Among 13 crystals of space group P2/m, we search for one with a transverse speed of sound of 2.43 km/s within 0.09 km/s. Candidates are computed one by one using PET-OMat-S in UPET. Previously calculated values of the volume per atom for all candidates are collected in the table that follows.

```
candidate,volume per atom (Å³)
Ti2CoRuSi8,15.225
AlCo3Cu,11.627
Fe2CoPt,12.738
VCrW2N4,9.383
Al5Ni,14.905
Sc2AlGa3N6,10.230
Zr2CrMo5N8,10.415
TiTa2VO8,11.697
HfW2N3,10.737
CoPtRu2Si8,14.966
Fe2CoPd,12.610
CrMo3N4,9.639
Fe2CoNi,11.342
```

Among crystals of space group P2/m, a larger volume per atom has mostly gone with a lower transverse speed of sound in earlier results. The choice of candidates follows this trend.

Starting with AlCo3Cu yields 3.01 km/s. Next is Fe2CoPd, whose volume per atom of 12.610 Å³ is larger. Its result is 2.53 km/s. A straight line through the last two results puts the target at a volume per atom of about 12.815 Å³. Closest among those left is Fe2CoPt (12.738 Å³), which gives 2.42 km/s. This crystal is the one sought, and the search ends after three runs.